A crystal with an electron affinity of 3.28 eV (tolerance 0.10 eV) is sought among 16 films with (001) faces. Each candidate is calculated in turn, using PBE0@PBE in GPAW. The calculations used structures previously relaxed with PBEsol. From earlier calculations, the band gap is available for every candidate. These values are tabulated below.

```
candidate,crystal structure,film,band gap (eV)
ZrHfO4(001),P2_1,5.2 Å,5.125
CaF2(001),Pnma,13.9 Å,9.193
BiS2(001),C2/m,22.0 Å,2.319
Na3SbSe4(001),I-43m,18.5 Å,2.683
Zr3S2O4(001),–,"8 Å, S at the surface",3.401
LaNbO4(001),I4_1/a,8.6 Å,6.696
ZnO(001),rock salt,12.8 Å,3.305
Li3AgHN(001),–,"10 Å, Ag at the surface",2.785
MgGeO3(001),C2/c,7.6 Å,4.445
Al2O3(001),C2/m,21.9 Å,5.368
TaAlO4(001),C2/m,12.3 Å,6.520
CsBSe3(001),P2_1/c,8.9 Å,3.433
AlN(001),–,"10 Å, Al at the surface",5.109
Si3Ge(001),P2/m,"6.7 Å, H-capped",2.395
KCl(001),rock salt,12.5 Å,7.029
Ba2HfO4(001),I4/mmm,20.0 Å,4.777
```

For films with (001) faces, a larger band gap has mostly been found together with a smaller electron affinity in earlier results. The next candidate was selected on this basis. For TaAlO4(001), taken first, the electron affinity is found to be 2.00 eV. To raise the value, Ba2HfO4(001) is calculated (band gap 4.777 eV, smaller): 0.55 eV. Contrary to expectation, Ba2HfO4(001) lies further from the target. So the band gap alone does not decide the outcome, and the search goes on. Since the result is too low, BiS2(001) follows, its band gap being smaller at 2.319 eV. It gives 3.29 eV. The crystal sought is therefore this one. No further candidates were examined.